Searching crystals that contain sodium for a given band gap

Among 14 crystals that contain sodium, I looked for one with a band gap of 2.45 eV, within 0.20 eV, calculating one at a time with MS2 in GPAW. All structures had been relaxed beforehand with r2SCAN. The table gives the mean atomic mass, known beforehand, for each candidate.

```
candidate,structure,mean atomic mass (u)
Na3ScBr4F2,I4/mmm,47.15
Na3YBr6,Fm-3m,63.73
Na3Bi,P6_3/mmc,69.49
NaCl,rock salt,29.22
NaLiHf4Bi2O12,Pm,67.69
NaTaAs2,R-3m,88.45
CsNa2ScF6,I4/m,33.78
NaGaSe2,R-3m,62.66
K5NaSe3,P-62m,50.60
NaLiSc2Hf4O12,Pm,51.29
Na2PC2N,Pmm2,19.16
NaAs2,cubic Laves,57.61
NaGeNO,R3m,31.41
NaBi2,cubic Laves,146.98
```

The guide here was a trend from earlier results for crystals that contain sodium, in which a higher mean atomic mass mostly comes with a smaller band gap. The first candidate was Na3ScBr4F2, and its band gap came out as 4.08 eV. Too high, so I picked Na3Bi, whose mean atomic mass of 69.49 u is higher. Its result was 0.00 eV. A linear estimate from the last two results gives a mean atomic mass of about 56.08 u. The nearest candidate still left was NaAs2 (57.61 u), which gave 0.00 eV. To bring the value up, I chose K5NaSe3, with a lower mean atomic mass of 50.60 u, and it gave 1.58 eV. The search has come to an end without a match. Going by the results so far and the rule that guided the search, the crystal we want should have a mean atomic mass between 47.15 u and 50.60 u, but none of the untried candidates falls in that range. The closest I got was K5NaSe3, at 1.58 eV.